The goal is a density of 9.33 g/cm³ for InAg (C2/m), within 0.02 g/cm³, by adjusting the biaxial strain in the (001) plane. The runs below were done with PBEsol in CP2K 2026.2. Runs can be set up at -3.6, -2.4, -1.2 and 0 %, but not at any setting other than these.

The first run, at 0 %, gives 9.03 g/cm³.

Here it helps to recall that stretching a crystal usually lowers its density. The value is currently too low, so the next run uses -2.4 % and gives 9.32 g/cm³. That is within tolerance of the target, so the search stops here.